At what biaxial strain in the (0001) plane does the minimum optical phonon frequency of YAl3 (P6_3/mmc) come to 139.17 cm⁻¹, within 1.00 cm⁻¹? To find out, we ran r2SCAN calculations in VASP 6.6.1 at several settings. Runs are only possible at the following settings: -3.6, -2.4, -1.2 and 0 %.

A first run at 0 % comes out at 131.27 cm⁻¹. Since the extreme setting we began with gave a value that was too low, the search could only proceed in one direction. Running -2.4 % next gave 141.27 cm⁻¹. Because the runs at -2.4 % and 0 % lie on either side of the target, we run at -1.2 % next and obtain 136.28 cm⁻¹. No available setting gives a result within the tolerance. The target, 139.17 cm⁻¹, falls between what -2.4 % and -1.2 % produce, and these two are neighbours in the range. Of them, -2.4 % comes closest at 141.27 cm⁻¹. Interpolating linearly between the two results puts the target at roughly -1.9 %.